Can one of 8 crystals that contain boron reach a minimum direct gap of 3.4 eV? A match within 0.1 eV counts. We test candidates one after another with WC, run in Elk 10.4.9. A separate method, PBE, was used earlier to relax the crystal structures.

The table below gives the mean atomic mass of each candidate, which is known in advance.

```
candidate,structure,mean atomic mass (u)
GaB3P4,P-43m,28.26
GaBPN,P3m1,31.38
BP,zinc blende,20.89
GaBP2,P3m1,35.62
BP,wurtzite,20.89
AlB3P4,P-43m,22.91
BN,wurtzite,12.41
BSb,zinc blende,66.28
```

Earlier results for crystals that contain boron show a pattern. Those with a higher mean atomic mass mostly have a smaller minimum direct gap. This guides the choice of the next candidate. We start with GaBPN. The result is 0.4 eV. To bring the value up, we need a lower mean atomic mass. BN has 12.41 u and gives 8.2 eV. Fitting a straight line to the last two results gives a mean atomic mass of about 24.08 u. So AlB3P4 is next, at 22.91 u. Its result is 0.9 eV. The result is below the target. We turn to a crystal with a lower mean atomic mass: BP (zinc blende), at 20.89 u. Its result is 3.4 eV. That matches the target of 3.4 eV. The search ends here, after four runs.